Dependence of the lattice parameter a of TiAlCu2 (Heusler) on pressure

The task is to locate the pressure for which the lattice parameter a of TiAlCu2 (Heusler) equals 5.873 Å, with a tolerance of 0.009 Å. All runs use LDA in CP2K. Runs can be carried out at 0, 4, 8 and 16 GPa, and at no other settings.

A first calculation is made at 0 GPa and gives 5.898 Å.

Given that pressure usually shortens the lattice parameters, and that the present value is too high, the setting 8 GPa follows. Its result is 5.810 Å.

Drawing a straight line through the two most recent results puts the target near 2.3 GPa. The closest setting that can be used, 4 GPa, yields 5.852 Å.

The target 5.873 Å falls between the results for 0 GPa and 4 GPa, which are adjacent settings. Both miss the tolerance. Closest: 4 GPa, at 5.852 Å. A straight line between the two results crosses the target near 2.2 GPa.

The runs described above are listed below in the order in which they were carried out.

```
pressure (GPa)  a (Å)
0               5.898
8               5.810
4               5.852
```